At which biaxial strain in the (001) plane does the in-plane stress of MgZnO2 (Pmn2_1) come to 0.30 GPa, give or take 0.06 GPa? We answer this with rigid-ion Morse runs in LAMMPS 22 Jul 2025. The available settings are limited to -1, -0.5, +0.5 and +1 %, and the answer must be sought among these.

We started at +1 % and got 0.57 GPa. The value so far is too high. Since more stretching needs more tensile stress, the next run uses −0.5 %, which gives −0.32 GPa.

The linear estimate says about +0.54 %. We ran the nearest available setting, +0.5 %, and got 0.33 GPa. That matches 0.30 GPa within the tolerance. Search finished.